For GaAs (Pa-3) we ask which biaxial strain in the (111) plane gives a mean nearest-neighbour distance of 2.4234 Å within 0.0010 Å. The answer comes from a series of LDA calculations carried out in GPAW. Our choice is restricted to -3, -1.5, 0, +1.5 and +3 %, because these are the only settings at which a run can be done.

At −1.5 %, the starting point, the result is 2.4107 Å. So far the result is too low. We know that stretching a crystal usually moves its atoms apart, and this tells us which side to move to. The next setting is 0 %, and it gives 2.4170 Å. The linear estimate from the two latest results is about +1.5 %. The closest setting to that is +1.5 %, which gives 2.4238 Å. With this, we are within the tolerance of the target, and no further runs are needed.